Using PBE in VASP, we look for the pressure at which CdGeAsN (P3m1) has a density of 5.780 g/cm³, give or take 0.010 g/cm³. The workflow can run calculations only at 0, 1, 2 and 3 GPa.

The first run, at 3 GPa, gives 5.859 g/cm³.

The current value is too high. Since pressure raises the density, the next setting has to lie on the side that corrects this, which is 1 GPa. It gives 5.709 g/cm³.

Fitting a straight line to the last two runs places the target at about 1.9 GPa. We take 2 GPa, the nearest available setting, which yields 5.786 g/cm³.

The result is within the tolerance, which ends the search.